## CdS (wurtzite): setting the mean nearest-neighbour distance by changing the strain along [0001] under uniaxial stress

This search looks for the strain along [0001] under uniaxial stress at which the mean nearest-neighbour distance of CdS (wurtzite) comes to 2.5491 Å, within 0.0004 Å. Each run uses r2SCAN in the unnamed plane-wave code. Only the values -2, -1, 0, +1 and +2 % can be sampled in the calculations.

We start at −2 %. The result is 2.5406 Å.

The value is too low at this point. We moved to 0 %, since stretching a crystal usually moves its atoms apart. The new value is 2.5443 Å.

From a straight line through the last two points, the target lies at about +2.6 %. The run at +2 % gives 2.5489 Å.

This value is close enough to the target. The search is complete after three runs.